## A screen of crystals that contain tellurium for a chosen effective electron mass

Target: an effective electron mass of 0.292 mₑ, within 0.030 mₑ, from a pool of 12 crystals that contain tellurium. Each run covers one candidate, using r2SCAN+rVV10 in VASP. From earlier calculations, the minimum direct gap of every candidate is already known:

| candidate | structure | minimum direct gap (eV) |
|---|---|---|
| As2Te2Se | R-3m | 0.65 |
| Pb2TeSe | Pmn2_1 | 0.73 |
| WMo3Te6Se2 | P3m1 | 0.38 |
| IrTe6Br3 | R-3c | 1.41 |
| SiPbTeC | R3m | 0.69 |
| Ge4TeSe3 | Pm | 0.99 |
| MoTe2 | P6_3/mmc | 1.08 |
| MgPbTeSe | P3m1 | 1.95 |
| ScGaTeSe2 | R3m | 1.52 |
| PbTeO3 | P2_1/m | 2.61 |
| Ge2BiSb3Te8 | Pm | 0.34 |
| ZnCdTe2 | P-3m1 | 0.60 |

For crystals that contain tellurium, earlier results mostly pair a larger minimum direct gap with a larger effective electron mass. Candidates are picked with this in mind. A first run on ScGaTeSe2 yields 0.352 mₑ. With the result too high, we turn to IrTe6Br3, which has a smaller minimum direct gap (1.41 eV). Result: 0.353 mₑ. Against expectation, IrTe6Br3 took the value away from the target. Clearly more than minimum direct gap matters here, and the search goes on. With the result too high, we turn to MoTe2, which has a smaller minimum direct gap (1.08 eV). Result: 0.510 mₑ. The rule of thumb fails for MoTe2, whose result moved away from the target. Minimum direct gap is not everything, so we keep going. With the result too high, we turn to Pb2TeSe, which has a smaller minimum direct gap (0.73 eV). Result: 0.163 mₑ. The linear estimate from the last two results is a minimum direct gap of about 0.86 eV. Ge4TeSe3, with 0.99 eV, is nearest among those left and gives 0.274 mₑ. With 0.274 mₑ, Ge4TeSe3 reaches the target of 0.292 mₑ. This took five runs.